Which of 12 films that contain nitrogen has an ionisation energy of 5.757 eV, within 0.030 eV? To find out, we calculate the ionisation energy with LDA in SIESTA, one candidate at a time.

Previous calculations provide a starting point: the band gap of each candidate, shown here.

| candidate | crystal structure | film | band gap (eV) |
|---|---|---|---|
| Zr3Si3Br2N6F4(010) | – | 7 Å, Br at the surface | 2.74 |
| ZnSnN2(11-20) | R3m | 6.8 Å | 0.25 |
| AlInSbN(11-20) | R3m | 3.8 Å | 1.61 |
| Zr3Si3N6Cl2F4(010) | – | 7 Å, Cl at the surface | 2.72 |
| AlGaPN(11-20) | P3m1 | 6.9 Å | 1.64 |
| AlGaAsN(11-20) | P3m1 | 3.5 Å | 2.13 |
| ZnSiN2(11-20) | P3m1 | 4.6 Å | 1.24 |
| Zr3Si3H2N6F4(010) | – | 7 Å, H at the surface | 2.45 |
| Sc2Ga3N5(110) | – | 8 Å, Sc at the surface | 0.65 |
| InAlN2(110) | I-42d | 4.9 Å | 0.78 |
| B3PN2(100) | Imm2 | 5.5 Å | 1.53 |
| Si3N4(0001) | P6_3/m | 7.3 Å | 1.72 |

Among films that contain nitrogen, a larger band gap has mostly gone together with a higher ionisation energy in earlier results. That helps decide which candidate to try.

Si3N4(0001) goes first, and its ionisation energy comes out at 5.910 eV.

The result is above the target, so we turn to a crystal with a smaller band gap, namely B3PN2(100) (1.53 eV), which gives 6.058 eV.

B3PN2(100) breaks the rule of thumb. Its result lies further from the target, which shows that the band gap alone does not decide the outcome. To bring the value down I need a smaller band gap, so I calculate InAlN2(110) (0.78 eV) and find 5.187 eV.

Drawing a straight line through the last two points suggests a band gap of roughly 1.27 eV. The nearest remaining candidate is ZnSiN2(11-20) (1.24 eV), which gives 5.768 eV.

With this result, the search is over: this is the crystal we wanted, found after four runs.